Finding a crystal with a chosen volume per atom among crystals that contain osmium

Among 12 crystals that contain osmium, we look for one with a volume per atom of 15.05 Å³ within 0.10 Å³, calculating the volume per atom with LDA in VASP for one candidate at a time. For all candidates, the mean atomic mass is known in advance, as the following table shows.

```
candidate           mean atomic mass (u)
Li5Os3 (Im-3m)                        76
AlOs (CsCl type)                     109
OsTc3 (P-6m2)                        120
Li5Os3 (I4/mmm)                       76
YOs2Si2 (I4/mmm)                     105
ZrOs3 (Cu3Au type)                   165
TaOs3 (Cu3Au type)                   188
PdOs (CsCl type)                     148
OsTc (CsCl type)                     144
HfOs3 (Cu3Au type)                   187
IrOs (Imma)                          191
Li3Os (Cmmm)                          53
```

For crystals that contain osmium, earlier results link a higher mean atomic mass to a mostly larger volume per atom, and the search relies on this link.

We begin with AlOs, which gives 13.18 Å³. This is too low, so we turn to a crystal with a higher mean atomic mass: ZrOs3, with 165 u, which gives 15.12 Å³. This crystal is the one the search looks for, so it ends here.